Here the task is to tune the biaxial strain in the (0001) plane until the band gap of In2O3 (R-3c) is 1.210 eV, within 0.003 eV. The runs are done with PBEsol in VASP. In this exercise, calculations are limited to -2.4, -1.6, -0.8 and 0 %.

Our first run is at 0 %. The result is 1.086 eV. Our first run sat at the end of the range of settings, and its value came out too low. Only settings on one side remain, so we try -1.6 % next, which gives 1.200 eV. That moved toward the target, but not far enough. The next run is further on, at -2.4 %, and gives 1.217 eV. None of the available settings works. The results for the neighbouring settings -2.4 % and -1.6 % lie on either side of 1.210 eV, each outside the tolerance. The best we can offer is -2.4 %, at 1.217 eV. A straight line between the two results gives about -2.07 % for the target.